Among 13 crystals that contain tin, one with a maximum zone-centre phonon frequency without LO shift of 145 cm⁻¹, within 30 cm⁻¹, was sought. Candidates were calculated one after another with SevenNet-l3i5, using SevenNet.

Below, each candidate is listed with its volume per atom, taken from earlier calculations.

```json
[
  {"candidate": "Fe6SiSn", "structure": "R-3m", "volume per atom (Å³)": 12.454},
  {"candidate": "CaSn2PbO6", "structure": "P4/mmm", "volume per atom (Å³)": 13.747},
  {"candidate": "Si2GeSnO8", "structure": "Imm2", "volume per atom (Å³)": 9.543},
  {"candidate": "TlSnF3", "structure": "cubic perovskite", "volume per atom (Å³)": 20.991},
  {"candidate": "AuSn2Bi2", "structure": "C222", "volume per atom (Å³)": 28.261},
  {"candidate": "CsKSn2Cl6", "structure": "P4/mmm", "volume per atom (Å³)": 35.130},
  {"candidate": "Cu4AgAu3Sn4", "structure": "Amm2", "volume per atom (Å³)": 18.821},
  {"candidate": "TaSn2BiO6", "structure": "Fm-3m", "volume per atom (Å³)": 15.608},
  {"candidate": "WSnO5", "structure": "Pm", "volume per atom (Å³)": 14.316},
  {"candidate": "Cd3CuSn2O8", "structure": "Pm", "volume per atom (Å³)": 12.952},
  {"candidate": "CoAg4PdSn2", "structure": "Pm", "volume per atom (Å³)": 17.675},
  {"candidate": "Ba2SrSn3O9", "structure": "P-3m1", "volume per atom (Å³)": 14.425},
  {"candidate": "Sn2SeO3", "structure": "R-3m", "volume per atom (Å³)": 17.508}
]
```

For crystals that contain tin, earlier results indicated that the maximum zone-centre phonon frequency without LO shift was mostly lower where the volume per atom was larger. This rule guided the search.

Sn2SeO3 was calculated first. Its maximum zone-centre phonon frequency without LO shift was 530 cm⁻¹. A candidate with a larger volume per atom was needed because the result was too high. AuSn2Bi2, with 28.261 Å³, gave 97 cm⁻¹. The value lay below the target, so TlSnF3, with a smaller volume per atom (20.991 Å³), followed. It gave 157 cm⁻¹. This crystal matched the target of 145 cm⁻¹, and the search was ended after three runs.